**In search of the right strain along [110] under uniaxial stress: the minimum direct gap of Ga5CuSe8 (P-42m)**

Calculations with PBEsol, performed in VASP, are used to locate the strain along [110] under uniaxial stress at which Ga5CuSe8 (P-42m) has a minimum direct gap of 0.429 eV, within 0.009 eV. Calculations are available only at the following settings: -3.6, -2.4, -1.2 and 0 %.

The first run, at 0 %, gives 0.500 eV. With the extreme setting of the first run giving too high a result, every remaining candidate lay on a single side of it. Of these, -2.4 % was tried next, and the calculation returned 0.451 eV. The two latest results, joined by a straight line, suggest about -3.5 %. At -3.6 %, the closest available value, the calculation gives 0.405 eV. This search finds no suitable setting. The results for the neighbouring settings -3.6 % and -2.4 % enclose 0.429 eV, though neither comes within the tolerance. The nearer result belongs to -2.4 %, at 0.451 eV, and a linear interpolation between the pair meets the target at about -3.0 %.